Finding a wanted surface energy among films that contain cadmium

Here we go through 11 films that contain cadmium, calculating the surface energy of one at a time with MACE-MPA-0 in MACE, until one reaches 0.13 J/m² within 0.02 J/m². The table below lists the mean nearest-neighbour distance of each candidate, taken from earlier calculations.

```
candidate       crystal structure    film  mean nearest-neighbour distance (Å)
Cd5SeS4(100)                 Imm2   8.3 Å                                 2.53
HgCdTe2(11-20)               P3m1   9.4 Å                                 2.82
CdHg4S5(100)                I-4m2   4.2 Å                                 2.50
CdGeN2(11-20)                P3m1   6.6 Å                                 1.93
Cd2Ni3Sn2(001)               C2/m   9.8 Å                                 2.57
CdAs2O6(11-20)              P-31m   4.9 Å                                 1.82
ZnCdO2(11-20)                P3m1   6.8 Å                                 2.00
ZnCdTe2(11-20)                R3m   4.5 Å                                 2.67
CdZnS2(110)                 I-42d   7.9 Å                                 2.37
CdTe(10-10)              wurtzite  16.2 Å                                 2.84
CdO(001)                rock salt  11.9 Å                                 2.38
```

For films that contain cadmium, earlier results suggest that as the mean nearest-neighbour distance rises, the surface energy tends to fall. That helps in choosing which candidate to try.

For Cd5SeS4(100), the first candidate, the surface energy is 0.30 J/m². This is too high, so we go to a crystal with a larger mean nearest-neighbour distance: HgCdTe2(11-20), whose mean nearest-neighbour distance is 2.82 Å. It gives 0.10 J/m². This is too low, so we go to a crystal with a smaller mean nearest-neighbour distance: ZnCdTe2(11-20), whose mean nearest-neighbour distance is 2.67 Å. It gives 0.14 J/m². The search ends here, since this crystal is the one sought.